We look for the strain along [001] under uniaxial stress that brings the minimum direct gap of TiO2 (P4_2/mnm) to 3.234 eV (tolerance 0.005 eV), calculating with G0W0@PBE in VASP 6.6.1. The crystal structures were relaxed beforehand with PBEsol. Settings available for runs: -1, 0, +1 and +2 %. Intermediate values are not covered.

The first run, at +1 %, gives 3.172 eV.

This falls short of the target. A run at +2 % is needed to see which way to go, and it yields 3.140 eV.

The last two runs, joined by a straight line, point to about -0.9 %. The closest setting we can use is -1 %, giving 3.231 eV.

This is within the tolerance, so the search ends.

Below is the full list of runs described above, in chronological order.

```
strain (%),minimum direct gap (eV)
1,3.172
2,3.140
-1,3.231
```